## Screening crystals that contain nitrogen by effective electron mass

To identify, among 8 crystals that contain nitrogen, a crystal with an effective electron mass of 0.345 mₑ to within 0.010 mₑ, LDA calculations in SIESTA are carried out for one candidate after another. All structures had been relaxed beforehand at the HSE06 level.

For each candidate the minimum direct gap has been computed before, and the results are set out here.

| candidate | structure | minimum direct gap (eV) |
|---|---|---|
| ZnAlNO | Pmc2_1 | 2.5 |
| Si3Ge3N8 | R3 | 3.3 |
| AlCdNO | Pmc2_1 | 1.6 |
| MgAlNO | Pmc2_1 | 3.3 |
| Si3Sn3N8 | C2 | 1.7 |
| AlHgNO | Pmma | 2.3 |
| MgCN2 | R-3m | 4.5 |
| SiGe5N8 | Pm | 2.7 |

In earlier results for crystals that contain nitrogen, the minimum direct gaps and effective electron masses have mostly risen together, a larger minimum direct gap usually meaning a larger effective electron mass. The selection follows this pattern. Starting with Si3Sn3N8, one obtains an effective electron mass of 0.287 mₑ. The value lies below the target, and ZnAlNO, whose minimum direct gap of 2.5 eV is larger, is tried next. The result is 0.264 mₑ. The calculation for ZnAlNO runs counter to the rule of thumb and takes the result further from the target. Clearly, the minimum direct gap is not the whole story, and the search continues. To raise the result, a candidate with a larger minimum direct gap is needed, and SiGe5N8 (2.7 eV) is calculated next, giving 0.338 mₑ. The result agrees with the target of 0.345 mₑ to within the tolerance, so this crystal is the one required.